To find the biaxial strain in the (001) plane that gives Ir (fcc) a c-axis product of resistivity and mean free path of 4.104 ×10⁻¹⁶ Ω m² (within 0.040 ×10⁻¹⁶ Ω m²), I ran a series of PBEsol calculations in VASP. Of all the settings one might want, only -3, -1.5, +1.5 and +3 % can actually be computed.

Starting at −1.5 %, the calculation gives 3.429 ×10⁻¹⁶ Ω m². This is too low. One run does not show which direction to move in, so the second run is at +3 %, giving 4.105 ×10⁻¹⁶ Ω m². That falls within the tolerance around the target, which ends the search. Interpolated between the calculated points, the setting for exactly 4.104 ×10⁻¹⁶ Ω m² is roughly +2.99 %.